Crystals that contain oxygen selected by their elastic constant C44

We ask which of 9 crystals that contain oxygen has an elastic constant C44 of 84.7 GPa, within 2.0 GPa. The elastic constant C44 is calculated with LDA in SIESTA 5.4.2, one candidate at a time.

The formation energy of every candidate is already known from earlier calculations and is collected below.

```
candidate                  formation energy (eV/atom)
Mg4HfSiO8 (F-43m)                              -3.345
CuO (P4_2/mmc)                                 -0.800
TiSnPb2O6 (Fm-3m)                              -2.284
InAgO2 (R-3m)                                  -1.288
TiBiO3 (cubic perovskite)                      -2.422
ZnSnO3 (R32)                                   -1.942
ZnSnO2 (I4mm)                                  -1.544
SiSn6O8 (F-43m)                                -1.843
GeSb2O6 (P-31m)                                -1.432
```

Earlier results for crystals that contain oxygen show that those with a higher formation energy mostly have a lower elastic constant C44. This trend guides the choice among the candidates.

The search starts with ZnSnO3, whose elastic constant C44 is found to be 59.8 GPa. This is too low, so a crystal with a lower formation energy is chosen next: TiBiO3, with a formation energy of -2.422 eV/atom. It gives 36.5 GPa. The value for TiBiO3 went away from the target rather than toward it. Clearly the formation energy is not the whole story, and the search continues. As the value is too low, the next candidate should have a lower formation energy. For Mg4HfSiO8, with -3.345 eV/atom, the calculation gives 84.1 GPa. This meets the target: Mg4HfSiO8 has a value of 84.1 GPa, and the search is complete after three runs.